The task is to find, among 10 crystals that contain fluorine, a crystal whose volume per atom is 18.7 Å³ to within 0.3 Å³. The volume per atom is computed with PET-MAD-S 1.6+D3(BJ) in UPET, one crystal after another. The table lists the mean atomic mass of the candidates, which is known in advance.

\begin{tabular}{lrr}
\hline
candidate & structure & mean atomic mass (u) \\
\hline
I3ClF12 & Cm & 40.26 \\
Cs2SnF6 & Fm-3m & 55.39 \\
BaCa2F6 & Immm & 36.83 \\
Sc2In2P3F3 & C2 & 46.95 \\
MgCdF4 & Cmmm & 35.45 \\
ZrGaP2F & P-6m2 & 48.38 \\
ZrHfF8 & C222 & 42.17 \\
Ba2Ti2N3F3 & P-4m2 & 46.94 \\
GaH4NF4 & I4/mcm & 16.38 \\
RbLaF4 & R-3m & 50.06 \\
\hline
\end{tabular}

In earlier work on crystals that contain fluorine, crystals with a higher mean atomic mass mostly had a larger volume per atom. We rely on this trend, within crystals that contain fluorine, to pick the next candidate.

We start with GaH4NF4 and obtain 8.6 Å³.

As the value falls short of the target, the next candidate is chosen with a higher mean atomic mass. This is ZrHfF8 (42.17 u), which yields 12.0 Å³.

The result is below target, so Cs2SnF6, with a higher mean atomic mass of 55.39 u, is next. It gives 20.8 Å³.

The linear estimate through the last two points is a mean atomic mass of about 52.24 u. We calculate RbLaF4, whose mean atomic mass of 50.06 u is closest, and get 18.7 Å³.

That makes it the crystal we set out to find.